Here is our question. At which biaxial strain in the (0001) plane does the minimum direct gap of GaAlN2 (P3m1) reach 2.65 eV, within 0.01 eV? We answer it with PBE calculations in CP2K. Only the following settings can be chosen for a run: -2, -1, 0 and +2 %.

The first run is at +2 %. It gives 2.45 eV. A result that is too low at the outermost setting leaves only one direction open. The subsequent run therefore used -1 %, for which the value was 2.70 eV. The last two runs define a straight line. That line hits the target near -0.4 %. We run at 0 %, the nearest setting, and obtain 2.66 eV. That is what we wanted. The target of 2.65 eV is reached within the tolerance, and the search ends after three runs.